## Locating the strain along [0001] under uniaxial stress at which BiFeO3 (R3c) reached the desired volume per atom

For BiFeO3 (R3c), the aim was to find the strain along [0001] under uniaxial stress at which the volume per atom came to 13.087 Å³, to within 0.007 Å³. This was done by calculations with MACE-MPA-0, using MACE 0.3.16. No settings other than -1.5, -1, -0.5 and 0 % could be used for the runs.

The search began at -1 %, where the value came out at 13.039 Å³.

The value obtained so far was too low. Since stretching a crystal usually gives it more volume, the next run used -0.5 %, which gave 13.085 Å³.

This result met the target of 13.087 Å³ within the tolerance, which ended the search after two runs.